This search looked for the pressure at which Ge7TeSe6 (C2/m) had a volume per atom of 20.8 Å³, within 0.1 Å³. All runs used LDA in CP2K. Runs were limited to 0, 1.5, 3 and 4.5 GPa, and the answer was sought among these settings only.

We started at 0 GPa, which gave 21.6 Å³. So far the value had been too high. It is established that pressure lowers the volume per atom, so 3 GPa was chosen for the next run, and it gave 20.8 Å³. With this result inside the tolerance, the search was complete after two runs.